**Screening of crystals that contain copper for a chosen mean nearest-neighbour distance**

This search covers 8 crystals that contain copper. It looks for a mean nearest-neighbour distance of 2.54 Å, within 0.01 Å. Each run is a PBE calculation in GPAW 26.7.0 for a single candidate. Known mean atomic masses of the candidates:

```
candidate          mean atomic mass (u)
NiCuRu (I4mm)                      74.4
Al4CuAg (P4/mmm)                   46.6
LaCu2Ge2 (I4/mmm)                  82.3
CuPtAsI (P3m1)                    115.1
Mn2ZnIn8Cu (P422)                  96.4
NaCuI2 (P4/mmm)                    85.1
Zn7Cu3 (C2)                        64.8
KCuHgI4 (P222)                    115.8
```

Earlier results for crystals that contain copper show a trend. Those with a higher mean atomic mass mostly have a larger mean nearest-neighbour distance. This guides the choice of candidates.

KCuHgI4 is calculated first. It gives 2.80 Å.

Too high. The next pick is NaCuI2, whose mean atomic mass is lower, at 85.1 u. It gives 3.05 Å.

The step to NaCuI2 went the wrong way. The mean atomic mass is therefore not the only factor. Since the value is too high, Al4CuAg follows. Its mean atomic mass of 46.6 u is lower. The calculation gives 2.54 Å.

The tolerance is met. This crystal is the result of the search.